For NbV2WO8 (Cmm2), the biaxial strain in the (100) plane is sought at which the in-plane stress equals −15.04 GPa within 1.00 GPa. All runs use PBEsol in VASP 6.6.1. Of all possible settings, only -2.4, -1.2, +1.2 and +2.4 % are covered by calculations.

At +1.2 %, the starting point, the result is 5.81 GPa. The value so far is too high. Since more stretching needs more tensile stress, the next setting is −1.2 %, on the side this points to. It gives −6.92 GPa. The last two runs, joined by a straight line, point to roughly −2.7 %. −2.4 % is the closest setting available and yields −14.80 GPa. Here the result is close enough to −15.04 GPa to fall within the tolerance, which ends the search.

The table below gives every run in the sequence in which it was performed.

```
strain (%)  in-plane stress (GPa)
1.2                          5.81
−1.2                        −6.92
−2.4                       −14.80
```